## Selecting among crystals that contain boron by their elastic constants C12

The aim is to find, among 9 crystals that contain boron, one with an elastic constant C12 of 127.1 GPa to within 4.0 GPa. I compute the elastic constant C12 for one candidate at a time using rev-vdW-DF2 in Quantum ESPRESSO 7.5.

From earlier calculations, I have the following values of formation energy for the candidates.

```
candidate         formation energy (eV/atom)
BN (P6_3/mmc)                        -1.3563
BSb (P-6m2)                           0.8549
BN (wurtzite)                        -1.3514
BAs (P-6m2)                           0.4238
BN (R3m)                             -1.3531
GaBAsN (P-6m2)                        0.1647
BP (P-6m2)                           -0.0148
BP (P6_3/mmc)                        -0.0187
BN (zinc blende)                     -1.3702
```

For crystals that contain boron, earlier results indicate that the elastic constant C12 is mostly lower where the formation energy is higher. This guides my choice. I start with BN (R3m), whose elastic constant C12 comes out as 201.1 GPa. Since the value is too high, the next candidate should have a higher formation energy. I take GaBAsN (0.1647 eV/atom), which yields 128.3 GPa. The calculation for GaBAsN gives 128.3 GPa and thus meets the target. In total, I needed two runs.